Pressure required for a target band gap of LuTaO4 (P-4m2)

At which pressure does the band gap of LuTaO4 (P-4m2) reach 4.495 eV, within 0.004 eV? Calculations with HSE06@PBE in GPAW answer this. Geometries come from a prior relaxation with PBEsol. Settings other than 0, 5, 10 and 15 GPa are not available.

Starting at 0 GPa gives 4.517 eV.

Since the first run, at an extreme setting, came out too high, only the settings on one side remain. Setting 10 GPa follows and gives 4.496 eV.

This meets the target within the tolerance, and no further runs are needed.